## Finding the strain along [001] under uniaxial stress that gives GaAs (zinc blende) a chosen volume per atom

Here the task is to find the strain along [001] under uniaxial stress that brings the volume per atom of GaAs (zinc blende) to 23.143 Å³, with a tolerance of 0.020 Å³. The runs are done with PBEsol in GPAW 26.7.0. For this question I work with the settings -1.5, 0, +1.5 and +3 % only, because those are the ones at which a run can be done.

My first calculation is at +3 %. It gives 23.288 Å³.

The value so far is too high. Since stretching a crystal usually gives it more volume, I move to 0 %, which gives 23.023 Å³.

The linear estimate from the last two runs is about +1.4 %. The nearest setting I can use is +1.5 %, and there I obtain 23.152 Å³.

That is within the tolerance, so I stop here.